Calculations with r2SCAN in VASP 6.6.1 are used to find at which pressure the lattice parameter c of La4Ni3O8 (I4/mmm) equals 25.96 Å, within 0.03 Å. Calculations are available only at 0, 2, 4, 6 and 8 GPa.

At 8 GPa, the first calculation gives 25.67 Å. The value found up to this point is too low. Pressure usually shortens the lattice parameters, so the search moves to 4 GPa, where the result is 25.94 Å. This meets the target of 25.96 Å within the tolerance, which ends the search.